### Searching crystals of three elements for a target volume per atom

Among 10 crystals of three elements, we look for a volume per atom of 22.1 Å³ within 0.7 Å³, computing each candidate with PET-OMat-S+D3(BJ) in UPET 0.3.1. The candidates and their known mean atomic mass are:

| candidate | structure | mean atomic mass (u) |
|---|---|---|
| Al2InP3 | I-4m2 | 43.62 |
| InAuCl4 | C2/m | 75.60 |
| Sn2Se3S | P3m1 | 84.40 |
| Y2Zr2O7 | Fd-3m | 42.93 |
| ScGaN2 | R3m | 35.67 |
| Al3InAs4 | Amm2 | 61.93 |
| NaLaTe2 | R-3m | 104.27 |
| In8Se5S3 | Pm | 88.10 |
| Cd5Te2Se3 | Imm2 | 105.42 |
| AlB3P4 | P-6m2 | 22.91 |

For crystals of three elements, earlier results link a higher mean atomic mass with a larger volume per atom in most cases. The next choice relies on this. We begin with Sn2Se3S and find 24.8 Å³. Since the result is too high, we go to a lower mean atomic mass: InAuCl4, at 75.60 u, gives 26.3 Å³. With InAuCl4 we move away from the target despite its mean atomic mass. We keep searching. To lower the result, we pick Al3InAs4, whose mean atomic mass is lower at 61.93 u. The calculation gives 24.1 Å³. A straight line through the last two results puts the target at a mean atomic mass of about 49.50 u. Among the remaining candidates Al2InP3 comes nearest (43.62 u), and it gives 21.8 Å³. With its value inside the tolerance around the target of 22.1 Å³, this crystal completes the search after four runs.